## Screening crystals of four elements by their maximum zone-centre phonon frequency without LO shift

In this example we search among 14 crystals of four elements. The goal is a maximum zone-centre phonon frequency without LO shift of 673.4 cm⁻¹, within 20.0 cm⁻¹. We run PET-OMAD-S calculations in UPET, one candidate after another.

We already know the volume per atom for every candidate from earlier calculations. Here they are.

| candidate | structure | volume per atom (Å³) |
|---|---|---|
| Zn3CdHgS5 | R3m | 21.417 |
| HfMo2CN2 | P3m1 | 10.522 |
| B3SbAsP | Imm2 | 14.157 |
| Ba2ZrTiO6 | Fm-3m | 13.530 |
| TaNbAsP | Cm | 16.329 |
| AlIn4AsP4 | R3m | 24.890 |
| Hf2NbC2N | P3m1 | 11.575 |
| KLiCu2Te2 | P-3m1 | 22.509 |
| Y2ScAlN4 | R3m | 11.973 |
| Al2In3SbP4 | Cm | 24.893 |
| CaPb3Se2S2 | R-3m | 26.422 |
| Zr2AlRh4Bi | R-3m | 16.725 |
| Al2GaSbAs2 | Cm | 24.753 |
| AlGa3Bi3P | Cm | 28.359 |

Here is a useful pattern from earlier results. Among crystals of four elements, the maximum zone-centre phonon frequency without LO shift is mostly lower when the volume per atom is larger. This guides the search.

1. First we calculate Al2In3SbP4. The result is 416.9 cm⁻¹.
2. This falls short of the target. Next we look for a smaller volume per atom. We take TaNbAsP, whose volume per atom is 16.329 Å³. It yields 394.9 cm⁻¹.
3. The result for TaNbAsP moved away from the target. This goes against the rule of thumb. So the volume per atom is not all that counts. We continue the search. Since the result is below the target, we turn to a crystal with a smaller volume per atom, namely HfMo2CN2 (10.522 Å³). It gives 667.6 cm⁻¹.

That is a match. The crystal meets the target of 673.4 cm⁻¹, and the search ends after three runs.